Finding the share of In replaced by Y that gives AlGa3In4N8 (Pm) a target lattice parameter b

At which share of In replaced by Y does the lattice parameter b of AlGa3In4N8 (Pm) come to 3.3524 Å, within 0.0050 Å? To answer this, LDA calculations are run in CP2K at several settings. The set of settings for which runs can be carried out is fixed to 0, 25, 50 and 75 %.

The first run, at 0 %, gives 3.3180 Å. With the first run at the edge of the available settings already too low, the search can only continue in one direction. It proceeds to 25 %, where the result is 3.3495 Å. The run at 25 % gives 3.3495 Å, which meets the target of 3.3524 Å. The search took two runs.